The question was which of 11 crystals that contain tellurium has a shear modulus of 36 GPa, within 1 GPa. The shear modulus was calculated with Stillinger-Weber in LAMMPS, for one candidate at a time. Earlier calculations have already provided the mean nearest-neighbour distance of every candidate. These values are listed here:

\begin{tabular}{lrr}
\hline
candidate & structure & mean nearest-neighbour distance (Å) \\
\hline
Zn3HgTeSe3 & Cm & 2.5085 \\
Zn4TeSe3 & P3m1 & 2.4770 \\
Zn8Cd2TeSe4S5 & Pm & 2.4091 \\
Cd2TeSe & P3m1 & 2.6679 \\
Zn5Te4Se & R3m & 2.5807 \\
Zn2TeSe & R3m & 2.5099 \\
Zn6TeSe2S3 & P3m1 & 2.4080 \\
ZnCd4Te3Se2 & Imm2 & 2.6732 \\
HgZnTe2 & P3m1 & 2.6784 \\
Zn4TeSe2S & I-4 & 2.4364 \\
Cd3HgTeSeS2 & Amm2 & 2.5816 \\
\hline
\end{tabular}

Among crystals that contain tellurium, earlier results indicate that the shear modulus is mostly lower where the mean nearest-neighbour distance is larger. This served as a guide in the search.

The first calculation was done for Zn5Te4Se and gave a shear modulus of 24 GPa. To bring the result up, Zn6TeSe2S3 was taken next, as its mean nearest-neighbour distance of 2.4080 Å is smaller. It gave 36 GPa. The target of 36 GPa is met within the tolerance, so this crystal is the one that was sought.